Finding the biaxial strain in the plane normal to [001] that gives Hf (hcp) the volume per atom we want

We run the unnamed code with PBEsol on Hf (hcp) and change the biaxial strain in the plane normal to [001] until the volume per atom lands on 22.45 Å³, within 0.06 Å³. Here the calculations cover -3, -2.5, -2, -1.5, -1, -0.5, 0, +0.5, +1, +1.5, +2, +2.5 and +3 % and no other settings.

At -1.5 %, our first calculation gives 21.20 Å³. Right now we are too low. Here the physics helps: stretching a crystal usually gives it more volume. That points us to +0.5 %, which gives 21.75 Å³. Fitting a straight line to the last two results, we land at roughly +3.05 %. The closest setting is +3 %, and there we get 22.46 Å³. We now hit 22.45 Å³ within the tolerance, which finishes the search after three runs.